### Search over pressure for a prescribed lattice parameter c in Ca2ZrTiO6 (P4/mmm)

The aim is to find the pressure at which the lattice parameter c of Ca2ZrTiO6 (P4/mmm) equals 3.94 Å to within 0.01 Å. Calculations were performed with PBEsol in VASP 6.6.1. Calculations are available only at 0, 2, 4 and 8 GPa.

Starting at 0 GPa, the calculation gives 4.00 Å.

It is known that pressure usually shortens the lattice parameters. As the value so far is too high, the next run used 2 GPa and yielded 3.99 Å.

The value approached the target but did not reach it. The next run, at 4 GPa, yields 3.97 Å.

From a straight line through the previous two runs, the target is expected at about 7.0 GPa. The next run was therefore made at 8 GPa and gives 3.94 Å.

This is within the tolerance, and the search ends after four runs.